**TaWMo2Si4Ge4 (Imm2): finding the pressure that gives the wanted density**

To find the pressure at which the density of TaWMo2Si4Ge4 (Imm2) comes to 9.330 g/cm³, give or take 0.040 g/cm³, I did a series of MACE-MPA-0 runs in MACE. The only settings available for runs are 0, 5, 10 and 20 GPa.

I began with 0 GPa and got 9.098 g/cm³. The result so far is too low. Since pressure raises the density, I moved to 5 GPa, which gives 9.317 g/cm³. This meets the target of 9.330 g/cm³ within the tolerance, and I stopped after two runs.